Using PBEsol in GPAW, I searched for the biaxial strain in the (10-10) plane at which the calculated mean nearest-neighbour distance of Cu (hcp) equals 2.512 Å to within 0.001 Å. Calculations can be carried out only at the following settings: 0, +0.75, +1.5 and +2.25 %.

The initial calculation at 0 % resulted in 2.531 Å.

Starting from an extreme setting gave a value that was too high. With every remaining setting on one side, +0.75 % was tried next, and the result was 2.521 Å.

From a linear estimate through the last two points, the target should lie at roughly +1.42 %. I chose +1.5 % as the nearest available setting, which gave 2.512 Å.

This is close enough to 2.512 Å to fall within the tolerance, so no further runs were needed.

For reference, I give every run in the following table, in the order in which it was performed.

```
strain (%)  mean nearest-neighbour distance (Å)
0                                         2.531
0.75                                      2.521
1.5                                       2.512
```